Finding the strain along [100] under uniaxial stress that gives BN (Fmm2) a chosen transverse strain

The target is a transverse strain of 0.335 % for BN (Fmm2), with a tolerance of 0.040 %. We vary the strain along [100] under uniaxial stress and calculate each setting with r2SCAN+rVV10 in VASP. Only the settings -2.4, -1.2, +1.2 and +2.4 % can be computed, and the search is restricted to these values.

The first run, at +1.2 %, gives -0.207 %.

The result so far is too low, and a crystal that is stretched in one direction usually shrinks across it. On that basis the search continues with -2.4 %, which returns 0.416 %.

Since the results at -2.4 % and +1.2 % bracket the target, the next run is at -1.2 %, between the two. This gives 0.206 %.

Between the neighbouring settings -2.4 % and -1.2 % the result crosses the target of 0.335 %, but neither run is within the tolerance. We therefore report the closer one, -2.4 %, with 0.416 %. A straight line through the two results suggests the target lies at about -1.9 %.